Finding a crystal with a set work function among films that contain silicon

The question is which of 13 films that contain silicon has a work function of 4.445 eV, within 0.030 eV. The work function is calculated with r2SCAN in the unnamed code, one candidate at a time. The mean nearest-neighbour distance of each candidate is known from earlier calculations. The values are listed below.

| candidate | crystal structure | film | mean nearest-neighbour distance (Å) |
|---|---|---|---|
| Ru2SiGe(100) | P2_1 | 4.8 Å | 2.414 |
| Ti2NiPtSi2(100) | Pmn2_1 | 5.6 Å | 2.388 |
| NiPdSiGe(010) | Pmn2_1 | 11.5 Å | 2.358 |
| ZrTi2TaSi4(100) | – | 10 Å, Ta at the surface | 2.548 |
| Co2PtIrSi4(010) | – | 12 Å, Ir at the surface | 2.270 |
| WMoSi4(100) | Cmmm | 9.0 Å | 2.524 |
| VMo4Si2Ge(101) | I4/mcm | 8.6 Å | 2.520 |
| Pt6Si3GeSn2(100) | – | 8 Å, Sn at the surface | 2.467 |
| ZrSi2(001) | Cmcm | 9.2 Å | 2.527 |
| Zr3Ti3SiGe2(10-10) | P-62m | 18.2 Å | 2.665 |
| NiPtSiGe(010) | P2_1/m | 7.1 Å | 2.306 |
| NbSi2(100) | I4/mmm | 6.6 Å | 2.537 |
| Mo2SiGe(100) | – | 10 Å, Mo at the surface | 2.503 |

Earlier results for films that contain silicon show a trend. Those with a larger mean nearest-neighbour distance mostly have a smaller work function. This guides the choice of candidates.

The search starts with WMoSi4(100). The calculated work function is 4.251 eV. The result falls short. The search moves to a smaller mean nearest-neighbour distance. The candidate is Pt6Si3GeSn2(100), at 2.467 Å. The result is 4.437 eV. The condition is fulfilled by this crystal. No further candidates are examined.